Finding the thickness of a film with (100) faces at which WSiGe (I4mm) reached a chosen mean nearest-neighbour distance

We searched for the thickness of a film with (100) faces at which WSiGe (I4mm) had a mean nearest-neighbour distance of 2.5943 Å, allowing a deviation of 0.0020 Å. All runs used PET-MAD-S 1.6 in UPET. We restricted ourselves to 4.9, 6.6, 8.2 and 9.9 Å, because no calculations could be carried out at any other setting.

Our first run was at 6.6 Å. It gave 2.5747 Å.

Too low. One run did not tell us the direction, so we made a second one at 9.9 Å and got 2.5954 Å. This met the target of 2.5943 Å within the tolerance, so we stopped.